Which of the films with (010) faces has the wanted ionisation energy

Target: an ionisation energy of 5.550 eV, within 0.070 eV. The candidates are 10 films with (010) faces. We run HSE06@PBE calculations in GPAW, one crystal after another. Structure relaxation was done separately, with r2SCAN. Earlier calculations cover the band gap of each candidate. The values are collected in this table.

```
candidate         crystal structure              film  band gap (eV)
MgZn2O3(010)                   Imm2             9.7 Å            3.5
TaTlS3(010)                    Pnma             3.5 Å            2.4
BiSI(010)                      Pnma             4.2 Å            3.0
Si2SnN4(010)                 P2_1/m             7.6 Å            1.1
PbSnS2(010)                    Amm2             8.1 Å            1.7
Al5GaSb6(010)                    Cm            19.8 Å            1.2
Al2In3As3P2(010)                 Cm             6.2 Å            1.2
Si5Sn(010)                     Imm2  17.8 Å, H-capped            1.1
Mg2Zn4Te3S3(010)                 Cm             6.2 Å            3.2
MgZnO2(010)                  Pmc2_1            16.8 Å            3.5
```

We pick candidates using earlier results for films with (010) faces. In that group, band gaps and ionisation energies mostly rise together.

1. First up is Si5Sn(010), with an ionisation energy of 4.544 eV.
2. The result is below the target. The next candidate should have a larger band gap. We take TaTlS3(010), whose band gap is 2.4 eV, and get 6.913 eV.
3. From a linear estimate, the target sits at a band gap of about 1.7 eV. PbSnS2(010) (1.7 eV) is the closest candidate left. We get 5.571 eV.

This crystal matches the target within the tolerance. The search is done.